### A search among crystals of space group R3 for a crystal with a given density

The question is which of 9 crystals of space group R3 has a density of 5.347 g/cm³, within 0.100 g/cm³. We calculate the density for one candidate at a time, with PBE in VASP.

For every candidate, the mean atomic mass is known beforehand. It is given in the following table.

```
candidate  mean atomic mass (u)
GaFeSb2O6                    47
AlBi3O6                      75
Co3NiSn4                     89
Cu2MoSnS6                    53
ZrAg2WS6                     68
VCr3Si4                      40
ZrHfCd2O6                    59
Ti2MnZnO6                    31
Ni3PtSi4                     60
```

Previous results for crystals of space group R3 suggest a rule we can use here: a higher mean atomic mass mostly comes with a higher density. We pick candidates accordingly.

For ZrHfCd2O6, the first candidate, the density is 7.194 g/cm³. We are above the target and go to a lower mean atomic mass: the calculation for VCr3Si4, with a mean atomic mass of 40 u, yields 5.354 g/cm³. Hence this crystal is the one we set out to find, and the search ends.